The question here is which of 13 crystals of space group I-4 has an elastic constant C12 of 77 GPa, within 4 GPa. The elastic constant C12 is calculated for one candidate at a time with MACE-MPA-0 in MACE 0.3.16. The table below lists the mean nearest-neighbour distance of each candidate, as known from earlier calculations.

```
candidate   mean nearest-neighbour distance (Å)
Zn2GaPN4                                   1.80
Zr2HfSiO8                                  1.90
MgZnCd2Se4                                 2.56
LiAgB2Se4                                  2.23
Cd4SiGeO8                                  1.86
Sc2AlGaN4                                  1.98
Al4Sb2AsP                                  2.47
Mg4BeSe5                                   2.44
SiSnSe4                                    2.35
MgZnSn2Sb4                                 2.74
BeCd4Se5                                   2.47
GaCuBSe4                                   2.20
MgCd4O5                                    2.11
```

Earlier results for crystals of space group I-4 indicate that a larger mean nearest-neighbour distance mostly goes with a lower elastic constant C12, and the workflow uses this to choose among the candidates. The search starts with Mg4BeSe5, and the calculation gives 37 GPa. The result falls short of the target, so the search moves to LiAgB2Se4, whose mean nearest-neighbour distance of 2.23 Å is smaller. It gives 51 GPa. Following a straight line through the previous two results, the target should lie at a mean nearest-neighbour distance near 1.84 Å. Of the crystals not yet calculated, Cd4SiGeO8 (1.86 Å) is closest, giving 78 GPa. This crystal satisfies the target within the tolerance, which ends the search after three runs.